Target: a band gap of 2.273 eV for NaLi2Sb (Heusler), within 0.007 eV. Parameter: pressure. Method: r2SCAN0 in VASP 6.6.1. Structures were taken from a prior relaxation with PBEsol. Runs are limited to 0, 2.5, 5 and 7.5 GPa.

Run 1 at 2.5 GPa gives 2.334 eV.

As the value is too high and one run gives no direction, a second calculation is performed at 0 GPa, with the result 2.275 eV. This is within the tolerance, and the search ends.